**Searching crystals that contain silicon for a wanted mean nearest-neighbour distance**

Among 15 crystals that contain silicon, I'm looking for one whose mean nearest-neighbour distance comes to 2.412 Å, within 0.030 Å. Method: PBE in VASP 6.6.1, one candidate per run.

The mean atomic mass is already known for each candidate:

| candidate | structure | mean atomic mass (u) |
|---|---|---|
| ZnAgSi | P-6m2 | 67.11 |
| Lu2HfSiO7 | Cm | 60.77 |
| PdIrSi2 | Pmn2_1 | 88.70 |
| CoCu2SiTe4 | I-42m | 90.56 |
| Si5GeSb8 | Cc | 84.80 |
| ZrHfSi4 | Amm2 | 63.68 |
| CaLi2SiO4 | I-42m | 18.25 |
| Li2SiO3 | Cmc2_1 | 14.99 |
| NiPtSiGe | P2_1/m | 88.62 |
| Sc2NbVSi4 | Pm | 43.26 |
| Ti3VSi4 | Pm | 38.36 |
| HfSi2GeO8 | P2 | 36.27 |
| HfMoSi | half-Heusler | 100.84 |
| SiC | P6_3mc | 20.05 |
| Si5Ge2PbC4 | Pmm2 | 45.08 |

Among crystals that contain silicon, a higher mean atomic mass has mostly gone with a larger mean nearest-neighbour distance in earlier results, so the search uses that as a guide. Starting with HfSi2GeO8, the calculated mean nearest-neighbour distance is 1.833 Å. The result is below the target, so the next candidate should have a higher mean atomic mass. NiPtSiGe has 88.62 u and comes out at 2.387 Å. This result fits, so this crystal is the answer and the search ends.